In this example, runs with PBEsol in VASP are made at different settings of biaxial strain in the (0001) plane until the density of LuB2 (P6/mmm) lies within 0.010 g/cm³ of 10.200 g/cm³. Runs can be carried out at -1.5, -1, -0.5 and 0 %, and at no other setting.

The first run, at 0 %, gives 9.971 g/cm³. Result so far: too low. Physical basis for the next step: stretching a crystal usually lowers its density. Next setting: -1 %, giving 10.125 g/cm³. A linear estimate gives about -1.49 %. The next run uses the nearest available setting, -1.5 %, and yields 10.201 g/cm³. This is within the tolerance, so the search ends.